## Selecting among crystals of space group P-6m2 that contain oxygen by volume per atom

Which of 13 crystals of space group P-6m2 that contain oxygen has a volume per atom of 16.08 Å³, within 0.60 Å³? To answer this, the candidates are calculated one at a time with PBE in VASP. The candidates and their known values of mean atomic mass are shown below.

<table>
<tr><th>candidate</th><th>mean atomic mass (u)</th></tr>
<tr><td>MgZn4O</td><td>50.30</td></tr>
<tr><td>Sr2TeO</td><td>79.71</td></tr>
<tr><td>SnPb2O3</td><td>96.85</td></tr>
<tr><td>Ga2Cd3O</td><td>82.11</td></tr>
<tr><td>ZnO5</td><td>24.23</td></tr>
<tr><td>GeSb3O2</td><td>78.32</td></tr>
<tr><td>InBiO</td><td>113.27</td></tr>
<tr><td>LuGeO</td><td>87.87</td></tr>
<tr><td>MgCdO</td><td>50.90</td></tr>
<tr><td>InO2</td><td>48.94</td></tr>
<tr><td>In3O2</td><td>75.29</td></tr>
<tr><td>FeIrO</td><td>88.02</td></tr>
<tr><td>NaAl5O2</td><td>23.74</td></tr>
</table>

Earlier results for crystals of space group P-6m2 that contain oxygen show that those with a higher mean atomic mass mostly have a larger volume per atom. This guides the choice.

The first calculation is for LuGeO. Its volume per atom is 16.98 Å³. This lies above the target. A crystal with a lower mean atomic mass is tried next: Ga2Cd3O, at 82.11 u. The result is 19.25 Å³. The value for Ga2Cd3O does not follow the rule of thumb. It moved away from the target. Other factors besides the mean atomic mass matter. The search continues. We are above the target, so I chose In3O2, which has a lower mean atomic mass (75.29 u). The calculation gives 18.69 Å³. On a straight line through the last two points, the target lies at a mean atomic mass of about 43.50 u. InO2, with 48.94 u, is nearest among those left. Its result is 13.90 Å³. A straight line through the last two results puts the target at a mean atomic mass of about 60.93 u. Of the candidates left, MgCdO comes nearest, at 50.90 u. It gives 17.08 Å³. The result is too high. The next candidate is MgZn4O, with a lower mean atomic mass of 50.30 u. It gives 15.83 Å³. So this crystal meets the target of 16.08 Å³. The search stops.